This section looks for a mean nearest-neighbour distance of 1.9712 Å, within 0.0300 Å, among 11 crystals that contain scandium. We compute the mean nearest-neighbour distance of each candidate separately, with PBEsol in VASP 6.6.1.

The table below gives the known mean atomic mass of each candidate.

| candidate | structure | mean atomic mass (u) |
|---|---|---|
| Sc4Ag3Rh | Im-3m | 76 |
| Sc3Cd2AgSn3 | Amm2 | 92 |
| ScPb2AsO6 | Fm-3m | 63 |
| BaSc2ZrO6 | I-42m | 41 |
| Sc2AlN3 | Imm2 | 26 |
| YSc3O6 | R3 | 32 |
| Sc2NiGeN4 | P-6m2 | 35 |
| ScNbGe4 | F222 | 71 |
| Na3Sc2InS6 | C2/m | 39 |
| Sc3AlN4 | Pm-3m | 27 |
| ScVAlAs | Pm | 49 |

Among crystals that contain scandium, earlier results link a higher mean atomic mass to a larger mean nearest-neighbour distance in most cases. This guides the search.

First comes Na3Sc2InS6. Its result is 2.6524 Å.

Since the result is too high, Sc2AlN3 comes next. Its mean atomic mass of 26 u is lower. The calculation gives 1.9733 Å.

This meets the target of 1.9712 Å, so the search ends here.